**Controlling the mean nearest-neighbour distance of SrFeO2 (P4/mmm) through the biaxial strain in the (001) plane**

We searched for the biaxial strain in the (001) plane that brought the mean nearest-neighbour distance of SrFeO2 (P4/mmm) to 2.0973 Å, within 0.0020 Å, using PBEsol calculations performed with Quantum ESPRESSO. The grid of settings comprised 0, +0.8, +1.6 and +2.4 % only.

The search began at 0 %, where the value was 2.0864 Å. The run so far had given a value that was too low. The next setting, +0.8 %, was taken on the side indicated because stretching a crystal usually moves its atoms apart. It yielded 2.0986 Å.

This was within the tolerance, and the search ended. An interpolation of the results indicated that exactly 2.0973 Å would be obtained at roughly +0.715 %.